Using rVV10 in Quantum ESPRESSO 7.5, calculate the minimum direct gap of 8 crystals of three elements one by one until one comes to 4.174 eV within 0.050 eV. The candidates and their volumes per atom, known from earlier runs:

| candidate | structure | volume per atom (Å³) |
|---|---|---|
| TiWO5 | I4mm | 17.87 |
| AlGa2As3 | P3m1 | 24.09 |
| ZrNCl | Pmmn | 19.84 |
| AlInP2 | P-4m2 | 23.74 |
| HfPtSi | half-Heusler | 19.40 |
| Sc2Ge2Se5 | P-3m1 | 24.31 |
| Zr2SeS3 | P3m1 | 23.75 |
| Na2PtH6 | Fm-3m | 10.65 |

Guide for the search: among crystals of three elements, the volume per atom and the minimum direct gap have mostly moved in opposite directions in earlier results, a larger volume per atom going with a smaller minimum direct gap.

For AlInP2, taken first, the calculated minimum direct gap is 1.307 eV.

Result below target. Next candidate TiWO5, whose volume per atom of 17.87 Å³ is smaller. It gives 0.762 eV.

The result for TiWO5 runs counter to the rule and away from the target, which shows the volume per atom is not all that matters. The search goes on. Since the last result is too low, tried Na2PtH6 (a smaller volume per atom, 10.65 Å³) and got 4.196 eV.

Target reached: Na2PtH6 gives 4.196 eV. Done in three runs.